For CdCoBr4 (single layer), the film height depends on the biaxial strain in its plane. Runs with SevenNet-0 in SevenNet 0.13.0 find the biaxial strain in its plane that gives 3.115 Å, within 0.009 Å. Only the settings -2, -1, 0, +1 and +2 % can be computed.

The search starts at -1 %. The result is 3.097 Å. This is too low. The direction is not yet known, so a second run is made at +1 %. It gives 3.007 Å.

The last step went the wrong way. The next run is at -2 %, on the other side. It gives 3.142 Å. No setting meets the tolerance. The neighbouring settings -2 % and -1 % give results on either side of 3.115 Å. Neither is close enough. The closest is -1 %, with 3.097 Å. A straight line between the two results reaches 3.115 Å at about -1.4 %.